## Screening of crystals that contain tantalum for a given band gap

The search covers 10 crystals that contain tantalum. Band gap is calculated successively with RPBE in SIESTA 5.4.2 until a value within 0.10 eV of 3.50 eV is found. Input structures: relaxed with PBE. The candidates and their known mean atomic mass:

```
candidate  structure  mean atomic mass (u)
ScTaSi2O8        I-4                    34
TaNb3O8         Cmmm                    49
Ta3CN2          Amm2                    97
YTaSi2O8         I-4                    38
LaTaSi2O8        I-4                    42
Ba2TiTaO6     P4/mmm                    60
La2LuTaO7       Cmmm                    68
Li7TaO6           R3                    23
La2ScTaO7       Cmmm                    56
HfTa3C2N2       P3m1                    97
```

In earlier results for crystals that contain tantalum, mean atomic mass and band gap mostly move in opposite directions: a higher mean atomic mass means a smaller band gap. This informs which candidate is tried.

1. The first candidate is Ba2TiTaO6. Its band gap is 0.00 eV.
2. Since the value is below the target, Li7TaO6 is chosen for its lower mean atomic mass (23 u). Result: 4.45 eV.
3. Fitting a straight line to the last two points gives a mean atomic mass of about 31 u. ScTaSi2O8, at 34 u, is the nearest match left. It yields 3.48 eV.

Search complete: this crystal meets 3.50 eV.